The target is an ionisation energy of 6.22 eV within 0.10 eV. Candidates are 13 films with (100) faces, calculated successively with PBE in GPAW 26.7.0. Before these calculations, each structure was relaxed with r2SCAN. The band gap of each candidate is known from earlier calculations, as listed below.

```
candidate,crystal structure,film,band gap (eV)
HfO2(100),P4_2/nmc,3.5 Å,3.87
Al2GaAs3(100),Imm2,12.1 Å,1.06
HfSnO4(100),C2/m,5.3 Å,1.61
SrBiIO2(100),Cmcm,11.7 Å,1.47
RbO(100),Immm,12.5 Å,0.91
AlGa2SbAs2(100),I-4m2,8.2 Å,0.78
SnO2(100),Pbcn,7.1 Å,1.32
SnPb2Te2Se(100),Imm2,8.9 Å,0.54
Tl2CdGeTe4(100),I-42m,12.5 Å,0.82
CdHgS2(100),Pca2_1,7.2 Å,1.37
Cd2Sn3O8(100),C2/m,10.6 Å,1.63
ZrHfO4(100),Cmmm,13.7 Å,3.71
ScTaO4(100),I-4m2,5.9 Å,2.12
```

The choice is guided by earlier results for films with (100) faces: those with a larger band gap mostly have a higher ionisation energy. We start with HfSnO4(100), whose ionisation energy comes out as 5.83 eV. This is too low, so a crystal with a larger band gap follows: ScTaO4(100) (2.12 eV), giving 6.33 eV. A linear estimate places the target near a band gap of 2.01 eV. The closest remaining candidate, Cd2Sn3O8(100) at 1.63 eV, yields 6.26 eV. This is the crystal sought, found after three runs.